### Share of Zn replaced by Cu and the maximum gap near the Fermi level of Zn4Te2SeS (Amm2)

The task is to find the share of Zn replaced by Cu that brings the maximum gap near the Fermi level of Zn4Te2SeS (Amm2) to 0.534 eV. A deviation of up to 0.020 eV is accepted. We use PBE in GPAW. Only the settings 0, 6.25, 12.5 and 25 % are available for runs.

The search begins at 6.25 %, with a result of 0.640 eV. The result exceeds the target. We need a second point to find the direction. At 25 % we get 0.398 eV. A straight line through the last two runs reaches the target at about 14.5 %. The nearest available setting is 12.5 %. It gives 0.526 eV. This meets the target of 0.534 eV within the tolerance. The search ends after three runs.